**A wanted volume per atom for KLiHI (P4mm) by adjusting the biaxial strain in the (100) plane**

Sought: the biaxial strain in the (100) plane that brings the volume per atom of KLiHI (P4mm) to 28.3 Å³, within 0.1 Å³. Each run uses PET-MAD-S 1.6 in UPET. Runs are restricted to -1.5, 0, +1.5 and +3 %, and the search is confined to these settings.

The search begins at 0 %, with a result of 27.6 Å³.

It is known that stretching a crystal usually gives it more volume. Because the current value is too low, the next run used +1.5 % and obtained 28.3 Å³.

This is within the tolerance. The search is complete after two runs.